The aim is to find the pressure at which the density of Ga2O3 (Ia-3) reaches 6.500 g/cm³, within 0.040 g/cm³. This is determined by a series of GFN1-xTB calculations in tblite 0.8.0. Within this study, a crystal can be evaluated at 0, 5, 10 and 20 GPa only.

At 0 GPa, the initial calculation yields 5.760 g/cm³. The result up to this point is too low. Given that pressure raises the density, the setting 10 GPa is examined next. It gives 6.163 g/cm³.

According to a linear estimate based on the last two runs, the target should be met at about 18.4 GPa. At 20 GPa, the nearest setting that can be used, the result is 6.487 g/cm³. The result lies within the tolerance, so the search is concluded.

The runs described above are listed below in the order in which they were carried out.

| pressure (GPa) | density (g/cm³) |
|---|---|
| 0 | 5.760 |
| 10 | 6.163 |
| 20 | 6.487 |